## Search over biaxial strain in the (001) plane for a given electronic permittivity of RbBr (CsCl type)

The aim is to find the biaxial strain in the (001) plane at which the electronic permittivity of RbBr (CsCl type) reaches 3.195, within 0.005. This is determined from LDA calculations in ABINIT. Results can be obtained for -2, -1, 0, +1 and +2 %, and for no setting in between or beyond.

Starting at 0 %, the result is 3.169. The value is too low. A single run gives no direction, so a second run follows at −2 %, giving 3.223.

A straight line through the last two runs reaches the target at about −1.0 %. The nearest available setting is −1 %, which gives 3.196. This meets the target within the tolerance. The search ends after three runs.